# Which biaxial strain in the (0001) plane gives Ti4Al2CN (P-3m1) the density we want

So for Ti4Al2CN (P-3m1), we're looking for the biaxial strain in the (0001) plane where the density comes out at 4.22 g/cm³, within 0.01 g/cm³. The runs are PBE, done in CP2K 2026.2. Runs are possible at -1.5, -1, -0.5 and 0 %. That's the full list.

We start at 0 %. That gives 4.13 g/cm³. The last value was too low. We know stretching a crystal usually lowers its density. That tells us the side to search. −1 % is next, and it gives 4.19 g/cm³. The straight line through the last two results reaches the target near −1.50 %. So next is −1.5 %, the closest we have. That gives 4.22 g/cm³. This one is within the tolerance. So we are finished. It took three runs.